This memo records a search for the biaxial strain in the (001) plane at which Li5GaTeN2 (P4/mmm) has a strain normal to the plane of -0.220 %, within 0.030 %, using r2SCAN in VASP 6.6.1. The set of permitted settings is -1, -0.5, +0.5 and +1 %. Runs outside this set are not possible.

At +1 %, the first result is -0.370 %.

A crystal that is stretched in a plane usually gets thinner across it. With the value too low, this points to -0.5 % as the next setting. Result: 0.121 %.

From a straight line through the two latest results, the target falls at roughly +0.54 %. The closest available setting is +0.5 %. It yields -0.232 %.

The result meets the target of -0.220 % within tolerance. The search ends after three runs.